We look for a bulk modulus of 191 GPa, within 5 GPa, among 10 crystals that contain aluminium. The bulk modulus is calculated with PBE in the unnamed plane-wave code, one candidate at a time.

From earlier calculations, each candidate has a known formation energy. The table collects them.

```
candidate           formation energy (eV/atom)
Al2Ga2AsP3 (R3m)                       -0.5014
AlIn2As2N (Imm2)                       -0.1325
YSc2AlN4 (R3m)                         -1.5489
Sr2NbAlO6 (P4/mmm)                     -2.9381
ScAlIn2O6 (P-6m2)                      -2.3402
LiY6Al (P-6m2)                         -0.0019
AlRu4Ge3 (Im-3m)                       -0.3543
GaAlN2 (Pmn2_1)                        -0.9028
Al2SbAs (P-4m2)                        -0.2988
Al2O3 (R-3)                            -2.9181
```

We can lean on earlier results for crystals that contain aluminium. In those, crystals with a higher formation energy mostly had a lower bulk modulus. The choice follows this trend.

We begin with LiY6Al and get 40 GPa.

That is too low. So next we pick a crystal with a lower formation energy: Al2O3, at -2.9181 eV/atom. It gives 188 GPa.

This is the crystal we were looking for.